# The density of crystals of space group P-3m1 and the selection of a candidate

This section seeks, among 13 crystals of space group P-3m1, one whose density is 2.7 g/cm³ within 0.2 g/cm³. Each candidate is calculated in turn with r2SCAN+D3(BJ) in VASP. For all candidates, the known mean atomic mass is given in the following table.

\begin{tabular}{lr}
\hline
candidate & mean atomic mass (u) \\
\hline
Mg2H2O3 & 14.1 \\
ZrHfTe2Se2 & 113.8 \\
Mg2Ga2Te2S3 & 59.9 \\
La2SeO2 & 77.8 \\
PtSeS & 102.0 \\
BeSe & 44.0 \\
HfTeSe & 128.4 \\
Zr3Se4S2 & 72.6 \\
Mg2In2Te2Se3 & 85.6 \\
BSe & 44.9 \\
VSn3Se8 & 86.6 \\
As4SeS & 68.5 \\
BiSe & 144.0 \\
\hline
\end{tabular}

Within crystals of space group P-3m1, earlier results show that the density is mostly higher where the mean atomic mass is higher. This tendency guides the selection.

1. The first candidate is BSe, with a density of 4.6 g/cm³.
2. To bring the value down, the next candidate is Mg2H2O3, whose mean atomic mass is lower at 14.1 u. The result is 2.8 g/cm³.

The tolerance is satisfied, which identifies this crystal as the one the search was looking for.